The runs below search for the strain along [111] under uniaxial stress that gives ZnS (zinc blende) a mean nearest-neighbour distance of 2.3324 Å, allowing 0.0010 Å either way. They were done with PW91 in Quantum ESPRESSO. Calculations exist at -2.4, -1.6, -0.8 and 0 %. Settings in between were not run.

A first run is made at 0 %. It gives 2.3576 Å. The current value is too high, and stretching a crystal usually moves its atoms apart. The search therefore moves to -0.8 %, which gives 2.3487 Å.

A straight line through the last two runs reaches the target at about -2.27 %. The nearest available setting is -2.4 %, which gives 2.3330 Å. Since this falls within the tolerance, the search is complete.